The question addressed was which of 11 films with (100) faces would have a work function of 4.3 eV with a tolerance of 0.1 eV. Calculations with PBEsol in GPAW were performed on one candidate at a time.

Previously calculated values of the mean nearest-neighbour distance for the candidates were as follows.

```
candidate      crystal structure    film  mean nearest-neighbour distance (Å)
ZrAg(100)                 P4/nmm   5.2 Å                                 2.86
BaAu2Sn2(100)             P4/nmm   4.8 Å                                 2.83
Ni2Cu3(100)                 C2/m   7.2 Å                                 2.42
PdSeS(100)                Pca2_1   8.7 Å                                 2.27
Fe3Co2Ni(100)               Cmmm   7.6 Å                                 2.40
NiCu3Ag2(100)               C2/m  11.9 Å                                 2.55
TiGeSb(100)               P4/nmm   9.2 Å                                 2.70
FeCoNi(100)                 C2/m  18.1 Å                                 2.45
AlGa(100)                   C2/m   9.5 Å                                 2.83
CoPtSiGe(100)             Pmn2_1   5.2 Å                                 2.30
ScAu2(100)                I4/mmm   7.0 Å                                 2.75
```

Earlier work on films with (100) faces had shown a general tendency for a larger mean nearest-neighbour distance to accompany a smaller work function, and the search followed this tendency. For PdSeS(100), the first candidate, the calculated work function was 4.7 eV. Being too high, the result led to the choice of Ni2Cu3(100), a crystal with a larger mean nearest-neighbour distance of 2.42 Å, which yielded 4.9 eV. Contrary to the rule of thumb, the calculation for Ni2Cu3(100) led away from the target. The mean nearest-neighbour distance was therefore not a complete guide. As the value exceeded the target, the next candidate was TiGeSb(100), whose mean nearest-neighbour distance was larger at 2.70 Å. The result was 4.3 eV. This crystal matched the target of 4.3 eV, and the search ended after three runs.